### Finding the biaxial strain in the (0001) plane that gives GaIn3As4 (R3m) a chosen minimum direct gap

Our task is to find the biaxial strain in the (0001) plane for which the minimum direct gap of GaIn3As4 (R3m) comes to 0.406 eV, allowing a deviation of 0.007 eV. The calculations are done with LAK in VASP. The structures themselves come from an earlier relaxation with r2SCAN, not from the method used for the properties. The available settings are -0.8, 0, +0.8 and +1.6 %. Any answer therefore has to be one of these values.

We begin at 0 % and obtain 0.385 eV. We are below the target. To learn which way to go, we need a second run, and at -0.8 % it gives 0.422 eV. Here the search stops without success. Settings -0.8 % and 0 % sit next to each other, and their results fall on either side of 0.406 eV, but neither is close enough. The nearer one is -0.8 %, which gave 0.422 eV. Drawing a straight line between the two results puts the target at roughly -0.45 %.